I want to find the biaxial strain in the (0001) plane at which ZnSiN2 (R3m) has a density of 4.74 g/cm³, within 0.01 g/cm³. For this, I run optB88-vdW calculations in CP2K. The set of settings I can compute is fixed to -3, -2, -1 and 0 %, and no other setting can be checked.

Run 1 is at 0 %. It gives 4.66 g/cm³.

The last run left the value too low. Given that stretching a crystal usually lowers its density, the next setting should be -1 %. With it I get 4.74 g/cm³. The result lies within the tolerance. I end the search after two runs.